The question here is which of 12 crystals that contain tin has a band gap of 0.41 eV, within 0.10 eV. We calculate the band gap one candidate at a time with r2SCAN in VASP.

The table below gives the mean atomic mass of each candidate, which we know in advance.

| candidate | structure | mean atomic mass (u) |
|---|---|---|
| Si3Ge4Sn | Cc | 61.69 |
| CdSnBi2 | I-42d | 162.27 |
| SiSn3O8 | P3 | 42.68 |
| ZrNiSn | P-62m | 89.54 |
| SiSn | P-3m1 | 73.40 |
| Hf2SiSnO8 | Pm | 52.65 |
| SiGeSn2 | Pm | 84.53 |
| BaSnF6 | R-3 | 46.25 |
| SnBiPS6 | R3 | 61.22 |
| Cu3Ag3Sn2 | Pmm2 | 93.96 |
| Al2Ga2SnO8 | C2/m | 33.85 |
| SiGe3SnPb2C | Amm2 | 98.89 |

Among crystals that contain tin, earlier results show that a higher mean atomic mass mostly comes with a smaller band gap. This guides which candidate we try next.

Starting with SiGe3SnPb2C, the band gap is 0.00 eV. This is below the target. The next crystal is Cu3Ag3Sn2, whose mean atomic mass of 93.96 u is lower. It gives 0.00 eV. With the value below the target, ZrNiSn is tried next for its lower mean atomic mass of 89.54 u. The result is 0.00 eV. As the result falls short of the target, SiGeSn2, with a lower mean atomic mass of 84.53 u, is calculated next and gives 0.00 eV. As the result falls short of the target, SiSn, with a lower mean atomic mass of 73.40 u, is calculated next and gives 0.48 eV. So this crystal is the one we wanted, and we are done.